## Selecting from films with (11-20) faces by ionisation energy

Among 11 films with (11-20) faces, we look for an ionisation energy of 6.21 eV, to within 0.10 eV, running HSE06@PBE in GPAW for one candidate after another. Relaxation of the structures had been done with PBE ahead of these runs. Earlier calculations give the band gap of each candidate:

| candidate | crystal structure | film | band gap (eV) |
|---|---|---|---|
| KYS2(11-20) | R-3m | 8.1 Å | 3.681 |
| MgGeN2(11-20) | P3m1 | 9.7 Å | 1.856 |
| AlGaInP3(11-20) | P3m1 | 8.0 Å | 2.093 |
| Al3B3SbN5(11-20) | – | 9 Å, Sb at the surface | 1.903 |
| Cd2TeSe(11-20) | P3m1 | 9.1 Å | 2.102 |
| CsBiF6(11-20) | R-3 | 8.2 Å | 5.188 |
| CdMoSnO6(11-20) | P312 | 5.3 Å | 4.144 |
| LiGaAsI(11-20) | R3m | 12.4 Å | 1.730 |
| Al2AsP(11-20) | P3m1 | 9.9 Å | 2.350 |
| MgSiN2(11-20) | P3m1 | 7.8 Å | 2.976 |
| Li3LaSeC(11-20) | P3m1 | 6.1 Å | 1.580 |

Earlier results for films with (11-20) faces show that those with a larger band gap mostly have a higher ionisation energy. This guides the choice. A first calculation, for Li3LaSeC(11-20), returns 3.51 eV. Too low. Turning to a larger band gap, the next candidate is KYS2(11-20) (3.681 eV), which gives 5.40 eV. That is too low, so a crystal with a larger band gap is next: CdMoSnO6(11-20), whose band gap is 4.144 eV. It gives 8.80 eV. Outcome: no crystal found. The results and the guiding rule point to a band gap between 3.681 eV and 4.144 eV for the wanted crystal, with 6.21 eV as the aim, yet no untried candidate lies in that interval. Runs made: three runs. Closest result: 5.40 eV, for KYS2(11-20).